### Tuning the density of W2Si3Ge (Amm2) by biaxial strain in the (001) plane

Using GPAW with r2SCAN, runs at several values of the biaxial strain in the (001) plane are made until the density of W2Si3Ge (Amm2) is within 0.020 g/cm³ of 10.183 g/cm³. Runs are available only at the following settings: 0, +0.8, +1.6 and +2.4 %.

The first run, at +2.4 %, gives 10.057 g/cm³. At this point the value is too low. We know that stretching a crystal usually lowers its density. Following that, the next choice is +1.6 %, and the result is 10.191 g/cm³. That is within the tolerance of the target, so the search ends after two runs in total.